Which of 13 crystals that contain indium has a refractive index of 2.415, within 0.040? Candidates are calculated one at a time, using r2SCAN+D3(BJ) in the unnamed code. The table lists the minimum direct gap for each candidate. The values come from earlier calculations.

\begin{tabular}{lr}
\hline
candidate & minimum direct gap (eV) \\
\hline
Ga2InP3 (I-4m2) & 1.7 \\
LuYIn2O6 (Imm2) & 2.9 \\
InAlN2 (P-4m2) & 1.6 \\
TaNbIn2O8 (P2) & 4.1 \\
YScInN3 (P3m1) & 2.4 \\
In2Ge2O7 (C2/m) & 2.8 \\
In2O3 (R-3c) & 1.9 \\
Al2GaInN4 (P-42m) & 2.4 \\
Sc2GaInO6 (R3) & 4.1 \\
ScInN2 (Pmn2\_1) & 2.0 \\
InPSe2S2 (C2) & 2.5 \\
AlGa4InP6 (R3) & 1.7 \\
InAlN2 (P3m1) & 1.4 \\
\hline
\end{tabular}

Earlier results for crystals that contain indium show a trend. Those with a larger minimum direct gap mostly have a lower refractive index. This guides the choice. TaNbIn2O8 is calculated first. It gives 2.158. This undershoots. The search turns to LuYIn2O6, whose minimum direct gap is smaller at 2.9 eV. The result is 2.045. The result for LuYIn2O6 moved away from the target. This goes against the rule of thumb. The minimum direct gap alone does not decide the outcome. Since the result is too low, the search turns to ScInN2, whose minimum direct gap is smaller at 2.0 eV. Its result is 2.516. The result exceeds the target. So the search moves to a larger minimum direct gap, picking YScInN3 (2.4 eV). The result is 2.860. YScInN3 breaks the rule of thumb. Its result lies further from the target. So the minimum direct gap is not all that counts. Since we are above the target, we choose a crystal with a larger minimum direct gap. In2Ge2O7, at 2.8 eV, gives 1.890. A straight line through the last two results puts the target at a minimum direct gap of about 2.6 eV. Of the remaining candidates, InPSe2S2 comes nearest, at 2.5 eV. It gives 2.433. This crystal meets the target of 2.415. The search stops.